Calculations with the unnamed code at the r2SCAN level are applied to 14 crystals of space group R-3, one at a time, to find a crystal whose maximum zone-centre phonon frequency without LO shift is 681.07 cm⁻¹ within 20.00 cm⁻¹.

The mean nearest-neighbour distance of each candidate is known from earlier calculations and is listed in the following table.

```
candidate  mean nearest-neighbour distance (Å)
MgTiF6                                  1.8821
TiZnF6                                  1.8899
Na2TaNbO6                               2.0614
Al2S3                                   2.3828
MnCoF6                                  1.8419
Al6Ru                                   2.6939
CdTiO3                                  1.9488
LiAsO3                                  1.8550
ZnGeO3                                  1.8956
LiTaO3                                  1.9537
AlCuC2O6                                1.4447
La2O3                                   2.3848
HfCdO3                                  2.0811
CaSnO3                                  2.1021
```

Since earlier results for crystals of space group R-3 show that those with a larger mean nearest-neighbour distance mostly have a lower maximum zone-centre phonon frequency without LO shift, the mean nearest-neighbour distance of each candidate offered a guide to where its maximum zone-centre phonon frequency without LO shift would lie.

Beginning with LiAsO3, one obtains a maximum zone-centre phonon frequency without LO shift of 741.70 cm⁻¹. The value lies above the target, which points to a candidate whose mean nearest-neighbour distance is larger. For CdTiO3, with 1.9488 Å, the result is 693.12 cm⁻¹. This crystal is therefore the one that was sought, and the search ended there.